The biaxial strain in the (100) plane at which VWC2 (Pmm2) reaches a chosen mean nearest-neighbour distance

The mean nearest-neighbour distance of VWC2 (Pmm2) depends on the biaxial strain in the (100) plane, and the task is to find the setting at which it equals 2.141 Å within 0.001 Å. All calculations use PET-MAD-S 1.6 in UPET. It should be kept in mind that the runs are restricted to the settings -2.25, -1.5, -0.75 and 0 %.

As a starting point, a run at -2.25 % yields 2.125 Å.

So far the value is too low. Since stretching a crystal usually moves its atoms apart, the next setting should lie on the side that corrects this, and -0.75 % was chosen. It gave 2.141 Å. With this result the target of 2.141 Å is met within the tolerance, and the search ends.